The task is to find one of 13 crystals of four elements whose elastic constant C11 is 234 GPa, within 10 GPa. The elastic constant C11 is obtained from calculations with MACE-MPA-0 in MACE, made for a single candidate at a time.

The table below gives the volume per atom of every candidate, taken from earlier calculations.

```
candidate    structure  volume per atom (Å³)
Ti2NbMoN4       P4/mmm                 10.12
HfTiNb2Si4         R3m                 17.09
Zr2HfSiO8         R-3m                 10.42
Zn2AgBO4         I-42m                 10.88
Mg2ZnBeTe4         R3m                 30.27
LaYTi2O6         P-3m1                 13.55
SrCaCd2O4       P4/mmm                 15.43
MgZn2HgS4         P3m1                 22.60
Si3Ge2Sn2C3       P3m1                 17.14
InAgAuPd3         P3m1                 17.10
Ti8Al2C3N3       P-3m1                 11.72
Ba2TaGaO6       P4/mmm                 13.83
Ti3Pt3Si2Ge        P-6                 15.22
```

Earlier results for crystals of four elements show that those with a larger volume per atom mostly have a lower elastic constant C11. This guides the choice among the candidates.

The search starts with Mg2ZnBeTe4, and the result is 71 GPa.

Since the result falls short of the target, we turn to a smaller volume per atom and take MgZn2HgS4, with 22.60 Å³, which gives 88 GPa.

This is too low, so a crystal with a smaller volume per atom comes next: Ti3Pt3Si2Ge, whose volume per atom is 15.22 Å³. It gives 240 GPa.

This meets the target 234 GPa within the tolerance, and the search among the crystals concludes after three runs.